**Tuning Mo4Te3Se5 (P3m1) to a chosen density by varying the biaxial strain in the (0001) plane**

Our aim is a density of 7.299 g/cm³ for Mo4Te3Se5 (P3m1), within 0.020 g/cm³. The setting to vary is the biaxial strain in the (0001) plane, and each run is a PBE+D3(BJ) calculation in GPAW. Runs can be done at 0, +1.2, +2.4 and +3.6 %, but not at any setting in between or beyond.

The search begins at 0 %, with a result of 7.591 g/cm³. So far the value is too high. Since stretching a crystal usually lowers its density, the next setting to try is +1.2 %, which gives 7.449 g/cm³. A straight line through the last two runs reaches the target at about +2.5 %. The nearest available setting is +2.4 %, which gives 7.312 g/cm³. That is close enough to the target of 7.299 g/cm³, so the search ends after three runs.